Choice of the biaxial strain in the (001) plane for a prescribed mean nearest-neighbour distance of Ga2O3 (C2/m)

Objective: the biaxial strain in the (001) plane at which Ga2O3 (C2/m) has a mean nearest-neighbour distance of 1.870 Å, to within 0.001 Å. Method: GFN1-xTB as implemented in tblite. Calculations are available only at the following settings: -2, -1, 0, +1 and +2 %.

Starting at 0 %, the calculation returns 1.881 Å. The result so far is too high. Given that stretching a crystal usually moves its atoms apart, -1 % is chosen next and yields 1.876 Å.

A straight line through the last two runs reaches the target at about -2.2 %. The nearest available setting, -2 %, gives 1.871 Å. The target of 1.870 Å is thus reached within tolerance after three runs.